We look for a minimum direct gap of 0.8 eV, within 0.1 eV, among 11 crystals that contain chlorine, calculating one candidate at a time with GFN1-xTB in tblite. The table below lists the volume per atom of every candidate, taken from earlier calculations.

```
candidate  structure  volume per atom (Å³)
CuAgCl2         P3m1                  23.7
AgCl       CsCl type                  19.0
AgCl        P6_3/mmc                  25.9
Ag2ICl          R-3m                  25.2
Cu5Cl4F       I4/mmm                  16.9
Cu2ICl        Pmc2_1                  25.1
Ag2BrCl         Imma                  23.5
Ag2BrCl         P3m1                  29.6
ZnAg6Cl8       Fm-3m                  22.5
CuAg3Cl4        R-3m                  20.2
Cu4BrCl3      P4/mmm                  16.6
```

Among crystals that contain chlorine, a larger volume per atom mostly goes with a larger minimum direct gap, according to earlier results. This helps us choose.

1. First comes Cu2ICl: 2.1 eV.
2. Too high. We pick a crystal with a smaller volume per atom, AgCl (CsCl type) (19.0 Å³), and get 2.6 eV.
3. The rule of thumb fails for AgCl (CsCl type): its result moved away from the target. The volume per atom is not the whole story, so we go on. Since the value is too high, the next candidate has a smaller volume per atom: Cu4BrCl3 with 16.6 Å³, giving 0.4 eV.
4. A straight line through the last two results puts the target at a volume per atom of about 17.0 Å³. Of the crystals left, Cu5Cl4F (16.9 Å³) comes nearest, and it gives 0.7 eV.

That matches 0.8 eV closely enough, and we have found our crystal.